Search over the biaxial strain in the (001) plane for a target density of HfPdSi (Pnma)

Calculations with r2SCAN in VASP were used to establish the biaxial strain in the (001) plane at which HfPdSi (Pnma) attained a density of 11.26 g/cm³, with a tolerance of 0.04 g/cm³. The grid of settings comprised -3, -1.5, 0, +1.5 and +3 % only.

The first run, at 0 %, gave 10.84 g/cm³. Because stretching a crystal usually lowers its density, and the result up to that point was too low, −3 % was chosen next. It gave 11.25 g/cm³. This lay close enough to the target of 11.26 g/cm³, and the search stopped after two runs.